Searching among crystals of space group P-4m2 for a crystal with a chosen minimum direct gap

This workflow searches 9 crystals of space group P-4m2 for one whose minimum direct gap equals 1.6 eV to within 0.1 eV, calculating candidates one after another with G0W0@PBE in VASP. The structures used here were relaxed beforehand with PBEsol, a separate method from the one used for the properties.

Each candidate's mean atomic mass is already known and serves as a guide. The values are listed below.

| candidate | mean atomic mass (u) |
|---|---|
| SiPbC2 | 64.83 |
| CdZnS2 | 60.48 |
| KLiH2Se2 | 34.33 |
| GeSiC2 | 31.18 |
| CdHgS2 | 94.28 |
| CuAgBr2 | 82.81 |
| Ga4As3P | 66.83 |
| GaBAs2 | 57.59 |
| ZrHfO4 | 55.62 |

In earlier results for crystals of space group P-4m2, crystals whose mean atomic mass is higher mostly have a minimum direct gap that is smaller, which serves as a guide for the selection.

For KLiH2Se2, the first crystal calculated, the minimum direct gap is 4.3 eV. With the last result too high, Ga4As3P is chosen next for its higher mean atomic mass of 66.83 u. Its calculation gives 1.6 eV. With this value the crystal meets the requirement, and no further candidates need to be calculated.